# Setting the lattice parameter a of Pd (fcc) by variation of share of Pd replaced by Ir

Target for this series: a lattice parameter a of 3.886 Å for Pd (fcc), within 0.003 Å, by adjusting the share of Pd replaced by Ir. Calculations are done with PBE in VASP 6.6.1. It should be recorded that runs were possible at 0, 25, 50, 75 and 100 % and at no other settings.

The series began at 100 %, with a result of 3.872 Å.
Since the first run already sat at the end of the range and fell short of the target, the only settings left to test are on the opposite side. Setting 50 % was taken next and gave 3.897 Å.
According to a linear estimate based on the last two runs, the target lies at about 72 %. The nearest possible setting is 75 %, and it gave 3.886 Å.
This result falls within the accepted tolerance around the target of 3.886 Å. No further setting was tested.